## The volume per atom of crystals that contain antimony and the search for a specified value

The task is to identify which of 14 crystals that contain antimony has a volume per atom of 27.79 Å³, within 0.60 Å³. The volume per atom is calculated with rev-vdW-DF2 in Quantum ESPRESSO, one candidate at a time. As a basis for the selection, the table lists the previously known mean atomic mass of each candidate.

<table>
<tr><th>candidate</th><th>mean atomic mass (u)</th></tr>
<tr><td>WSbS3 (P3m1)</td><td>80</td></tr>
<tr><td>Ga3B3Sb2N4 (P3m1)</td><td>45</td></tr>
<tr><td>BiSbS3 (R3m)</td><td>85</td></tr>
<tr><td>AlGa2SbN2 (P3m1)</td><td>53</td></tr>
<tr><td>Bi2Sb2S3 (R-3m)</td><td>108</td></tr>
<tr><td>Ta3Sb (Pm-3n)</td><td>166</td></tr>
<tr><td>Ti3Sb (Pm-3n)</td><td>66</td></tr>
<tr><td>Al2B2SbN3 (P-6m2)</td><td>30</td></tr>
<tr><td>Si2Sb2TeS5 (P1)</td><td>59</td></tr>
<tr><td>Ga2SbCl (P-6m2)</td><td>74</td></tr>
<tr><td>Al4In2SbN5 (P3m1)</td><td>44</td></tr>
<tr><td>BSbN2 (Pmma)</td><td>40</td></tr>
<tr><td>B6SbN5 (P-62m)</td><td>21</td></tr>
<tr><td>CdSiSbCl (P3m1)</td><td>74</td></tr>
</table>

For crystals that contain antimony, earlier results indicate that the volume per atom is mostly larger where the mean atomic mass is higher. This trend is used to choose the next candidate.

1. The search begins with Ti3Sb, which gives 17.37 Å³.
2. As the result falls short of the target, the next candidate should have a higher mean atomic mass. Bi2Sb2S3, at 108 u, is chosen and yields 27.42 Å³.

Accordingly, this is the crystal sought, and the search is concluded.